AlIn2Se3 (P1): the strain along [010] under uniaxial stress required for a given minimum direct gap

For AlIn2Se3 (P1), the strain along [010] under uniaxial stress was sought at which the minimum direct gap equals 1.80 eV, within 0.02 eV. The answer was obtained from G0W0@r2SCAN calculations in VASP 6.6.1. All structures used here had first been relaxed with HSE06+D3. Runs can only be carried out at the following settings: 0, +1.2, +2.4 and +3.6 %.

The search was started at 0 %, where 2.13 eV was obtained. Since the first run already used an extreme setting and its value came out too high, the search could only continue in one direction. The next run was made at +1.2 %, which gave 2.03 eV. From a straight line through the last two runs, the target is expected at about +4.0 %. The closest available setting is +3.6 %, and it gave 1.80 eV. The target of 1.80 eV is met within the tolerance, so no further runs were needed.